I wanted to know at which biaxial strain in the (0001) plane the density of Sr2TlAsI2 (P-6m2) reaches 4.97 g/cm³, within 0.01 g/cm³. I answered this with calculations using PBE in GPAW 26.7.0. I can only run the calculation at the following settings: 0, +0.75, +1.5 and +2.25 %.

A first calculation at 0 % gives 5.02 g/cm³. So far the value is too high. Since stretching a crystal usually lowers its density, I moved to +1.5 %, which gives 4.92 g/cm³.

Drawing a straight line through the last two points puts the target at about +0.75 %. At +0.75 %, the closest available setting, the result is 4.97 g/cm³. The result meets the target of 4.97 g/cm³ within the tolerance, so the search ends after three runs.